In this exercise, the strain along [001] under uniaxial stress is varied until the density of NbAs (I4_1md) lies within 0.01 g/cm³ of 7.77 g/cm³. The density is calculated with SevenNet-l3i5 in SevenNet 0.13.0. You may choose from 0, +1.2, +2.4 and +3.6 %, and no other settings are possible.

We start at 0 % and obtain 7.81 g/cm³.

So far the result is too high, and it is known that stretching a crystal usually lowers its density. The search therefore continues with +1.2 % and obtains 7.77 g/cm³. With this, the result is within the tolerance and we stop after two runs.